## The density of crystals that contain molybdenum and the selection of a candidate

Calculations with PBEsol in GPAW are used, one candidate at a time, to find which of 11 crystals that contain molybdenum has a density of 10.6 g/cm³ to within 0.3 g/cm³. The mean atomic mass is already known for every candidate and is listed below.

```
candidate   structure  mean atomic mass (u)
ZrMoS4           Cmmm                    53
IrMoGe2          P2_1                   108
ZrTiMo4N6       P-3m1                    51
AgMo3      Cu3Au type                    99
VAl2Mo5         P-4m2                    73
WMo4As4P           Cm                    90
MoSi2C3          Imm2                    31
Ta3WMo2          Amm2                   153
Na2MoSnO6         R-3                    36
AlMo3            R-3m                    79
NbMoSi4          Cmmm                    50
```

Earlier results for crystals that contain molybdenum show that those with a higher mean atomic mass mostly have a higher density. This guides the choice among the candidates.

Starting with ZrMoS4, the calculation gives 4.3 g/cm³. With the value too low, IrMoGe2 follows, having a higher mean atomic mass of 108 u. It gives 12.1 g/cm³. Drawing a straight line through the last two results places the target near a mean atomic mass of 97 u. The closest remaining candidate is AgMo3, with 99 u, which yields 10.7 g/cm³. Since the result is close enough to the target of 10.6 g/cm³, this is the crystal sought, found after three runs.